**How the share of Sb replaced by As sets the Young's modulus of InSb (zinc blende)**

We want to find the share of Sb replaced by As at which the Young's modulus of InSb (zinc blende) reaches 54.7 GPa, within 1.0 GPa. To answer this, we run PET-OMat-S calculations in UPET. The settings open to us are limited to 0, 25, 50, 75 and 100 %, so only these can be considered.

We begin at 100 %, which gives 66.2 GPa. Too high at the first, end-of-range setting. That leaves settings on one side only. The next, 50 %, gives 54.3 GPa. That lies close enough to the target of 54.7 GPa, and the search is complete after two runs.